Finding the pressure that gives ZnCd3Pb2Se6 (P4/mmm) the wanted mean nearest-neighbour distance

Our question is this: which pressure brings the mean nearest-neighbour distance of ZnCd3Pb2Se6 (P4/mmm) to 2.7327 Å, to within 0.0010 Å? To find out, we run calculations with PET-OMAD-S in UPET 0.3.1. The available settings are 0, 0.5, 1, 1.5 and 2 GPa, and runs can only be done at these values.

The first run, at 0 GPa, gives 2.7489 Å. The current result is too high. We can use what we know, namely that pressure usually brings the atoms closer together, to pick 0.5 GPa as the next setting. It gives 2.7430 Å. A linear estimate based on the last two runs points to about 1.37 GPa. At 1.5 GPa, the nearest available setting, the result is 2.7321 Å. This result is within the tolerance, and we are done after three runs.